The biaxial strain in the (0001) plane that brings GaInS2 (R3m) to the wanted in-plane stress

I search for the biaxial strain in the (0001) plane that gives GaInS2 (R3m) an in-plane stress of 1.529 GPa, within 0.200 GPa. The runs use LDA in SIESTA. I can run the calculations at -2, -1, +1 and +2 % and at no other settings.

At -1 %, the first run comes out at -1.202 GPa. At this point the result is too low, and more stretching needs more tensile stress. That points to +2 %, and the run there gives 2.112 GPa.

The results at -1 % and +2 % lie on either side of the target, so +1 % is next. It gives 1.110 GPa. Although 1.529 GPa falls between the results for the neighbouring settings +1 % and +2 %, neither of them comes within the tolerance, so the search ends without a match. Of the two, +1 % comes closest with 1.110 GPa, and interpolating linearly between them puts the target near +1.4 %.